### Locating the shear strain between [110] and [001] at which PbS (rock salt) attains a given maximum zone-centre phonon frequency without LO shift

We seek the shear strain between [110] and [001] at which the maximum zone-centre phonon frequency without LO shift of PbS (rock salt) equals 72.89 cm⁻¹ to within 0.60 cm⁻¹. The calculations use r2SCAN+rVV10 as implemented in VASP. Runs are limited to 0, +1.5, +3 and +4.5 %, and no intermediate settings are available.

At 0 %, the starting point, the result is 64.02 cm⁻¹. A value that is too low at the outermost setting leaves only one direction for the search. The next run therefore used +3 %, and the value obtained was 73.06 cm⁻¹.

With this, the target of 72.89 cm⁻¹ is met within the tolerance, and the search stops here. Between the runs, the value 72.89 cm⁻¹ itself would correspond to roughly +2.94 %.